Searching films that contain arsenic for a target ionisation energy

Among 11 films that contain arsenic, we search for one whose ionisation energy is 5.115 eV within 0.040 eV. The candidates are calculated one by one with PBE+D3(BJ), using GPAW 26.7.0. We took the structures as relaxed with PBE and did not relax them again.

The table below gives the band gap for each candidate, taken from earlier calculations.

```
candidate             crystal structure                    film  band gap (eV)
BAsO4(100)                          I-4                   4.6 Å           2.77
Al2Ga2BiSb2As(11-20)                  –  9 Å, As at the surface           0.70
Ga2AsP(11-20)                       R3m                   8.0 Å           1.21
In2AsP(110)                       I-42d                   8.6 Å           0.99
CaCd2As2(11-20)                   P-3m1                   8.9 Å           0.39
Ga6As5P(010)                         Cm                   6.1 Å           0.40
AlGaAsN(11-20)                     P3m1                   3.6 Å           2.17
Cd2Si2As3P(11-20)                     –   8 Å, P at the surface           0.40
AlGaSbAs(11-20)                    P3m1                  10.6 Å           0.98
AlIn2As2P(010)                       Cm                   8.4 Å           1.26
Al3As2P(11-20)                     P3m1                   4.0 Å           2.05
```

Among films that contain arsenic, a larger band gap mostly goes with a higher ionisation energy, according to earlier results. This guided which candidate to try next.

The first candidate is Cd2Si2As3P(11-20), and its ionisation energy comes out as 4.989 eV. Too low, so we move to a larger band gap. The candidate Al2Ga2BiSb2As(11-20) has 0.70 eV and gives 4.716 eV. Here the result for Al2Ga2BiSb2As(11-20) went against the trend in band gap, moving away from the target. We take this into account and continue. To bring the value up, we take Ga2AsP(11-20), which has a larger band gap (1.21 eV). This gives 5.183 eV. Too high, so we move to a smaller band gap. The candidate In2AsP(110) has 0.99 eV and gives 5.077 eV. This is the crystal we were looking for, so the search ends here.